The task was to find the thickness of a film with (11-20) faces that brought the ionisation energy of Cd2PI (P3m1) to 5.84 eV, within 0.04 eV. Each run was an HSE06@PBE calculation done in GPAW 26.7.0. We did not relax the structures in this step. They had already been relaxed with PBEsol. We restricted ourselves to 4.3, 6.5, 8.7 and 10.9 Å, because no calculations could be carried out at any other setting.

The first run, at 10.9 Å, gave 5.44 eV. We had started at one end of the range, and the result there was already too low. Because no setting lay further out on that side, the search could only continue in the other direction. The next run used 6.5 Å and returned 5.83 eV. This met the target of 5.84 eV within the tolerance, so we stopped.